Using Quantum ESPRESSO 7.5 with PBE, we search for the pressure that brings the lattice parameter c of HfTi4N5 (Immm) to 15.166 Å within 0.010 Å. Calculations are available only at 0, 2, 4 and 8 GPa.

Starting at 2 GPa gives 15.235 Å. The current value is too high, and pressure usually shortens the lattice parameters. The search therefore moves to 4 GPa, with 15.199 Å. Moving further in the same direction, to 8 GPa, yields 15.130 Å. The search ends without a match. The target of 15.166 Å falls between the results for 4 GPa and 8 GPa, adjacent settings, yet neither is within tolerance. The nearest is 4 GPa (15.199 Å). Interpolating linearly, the target would be reached at about 5.9 GPa.